# MgZnSi2N4 (P2_1) with the biaxial strain in the (001) plane varied to match a required band gap

Using PBEsol in GPAW, we searched for the biaxial strain in the (001) plane at which the band gap of MgZnSi2N4 (P2_1) equalled 3.61 eV within 0.01 eV. The available settings were -0.75, 0, +0.75 and +1.5 %, and no calculations were made between or beyond them.

The search started with a run at 0 %, which gave 3.67 eV. Too high, but one run alone did not reveal which way to move. A run at +0.75 % followed and gave 3.61 eV. The result was close enough to 3.61 eV, within the tolerance, and the search stopped here.